### Which biaxial strain in the (0001) plane brings Ti3Bi (P6_3/mmc) to the set strain normal to the plane

The question is at which biaxial strain in the (0001) plane the strain normal to the plane of Ti3Bi (P6_3/mmc) comes to -0.823 %, within 0.200 %. It is settled by PET-OMAD-S calculations run in UPET. Runs are possible only at -2, -1, +1 and +2 %.

The first run, at -1 %, gives 0.872 %.

Next run: +2 %, chosen because the value is too high and a crystal that is stretched in a plane usually gets thinner across it. It gives -1.560 %.

Drawing a straight line through the last two results puts the target near +1.1 %. Next run at +1 %, the nearest available, gives -0.839 %.

The search ends with this run, as the result lies within the tolerance.

All runs above, in order of execution:

```
strain (%)  normal strain (%)
-1                      0.872
2                      -1.560
1                      -0.839
```